Using PBEsol in SIESTA, we look for the pressure at which AlInSbP (Pmm2) has a density of 5.58 g/cm³, give or take 0.01 g/cm³. The workflow supports runs at 0, 0.5, 1, 1.5 and 2 GPa and at no other settings.

At 1.5 GPa, the first run gives 5.69 g/cm³. With the value too high at this point, the physics helps: pressure raises the density. Following that, the next setting is 1 GPa, which gave 5.65 g/cm³. Drawing a straight line through the last two results puts the target at about 0.12 GPa. We run at 0 GPa, the closest setting available, and get 5.57 g/cm³. That is inside the tolerance for a target of 5.58 g/cm³, so we stop after three runs.